Ti3VC2N2 (Cm): adjusting the biaxial strain in the (001) plane to obtain a set mean nearest-neighbour distance

The aim of this part was to find the biaxial strain in the (001) plane at which the mean nearest-neighbour distance of Ti3VC2N2 (Cm) reached 2.034 Å, within 0.002 Å. To answer this, calculations were run with PBEsol in Quantum ESPRESSO 7.5. We were able to run the calculations at -3.6, -2.4, -1.2 and 0 % and at no other settings.

The first run, at −2.4 %, gave 2.050 Å.

At this point the value was too high. From physics, stretching a crystal usually moves its atoms apart. Following this, −3.6 % was run next and gave 2.034 Å.

As this was close enough to 2.034 Å, the search was finished.